The task is to find, among 11 crystals that contain aluminium, the one with a volume per atom of 14.6 Å³ within 0.5 Å³. Calculations with PET-OMAD-S in UPET treat the candidates one by one. The candidates and their known mean atomic masses are as follows.

\begin{tabular}{lr}
\hline
candidate & mean atomic mass (u) \\
\hline
Al2CuAgS4 (I-42m) & 44 \\
AlIn3Sb4 (P3m1) & 107 \\
AlAgSe2 (I-42d) & 73 \\
Al3BiAs2 (I-4m2) & 73 \\
Al2In3AsP4 (R3m) & 60 \\
Ba2AlGaSi2H2 (Cm) & 54 \\
Al2Ga2SbAs3 (Fmm2) & 67 \\
Al2PtRh (P4/mmm) & 88 \\
AlIn3N4 (C2/m) & 53 \\
Y4AlGaN6 (P-3m1) & 45 \\
ScAl2GaIn2N6 (Cm) & 40 \\
\hline
\end{tabular}

Among crystals that contain aluminium, a higher mean atomic mass mostly goes with a larger volume per atom, according to earlier results. The search uses this to choose candidates.

The first candidate is AlAgSe2. Its volume per atom is 24.1 Å³. The result exceeds the target. The search moves to a lower mean atomic mass and takes Al2CuAgS4 (44 u), which gives 19.3 Å³. The value is too high, so ScAl2GaIn2N6, with a lower mean atomic mass of 40 u, comes next and gives 12.7 Å³. After three runs, the search stops with no crystal found. The results and the guiding rule give the wanted crystal a mean atomic mass between 40 u and 44 u, yet none of the untried candidates lies there. ScAl2GaIn2N6 comes closest, with 12.7 Å³.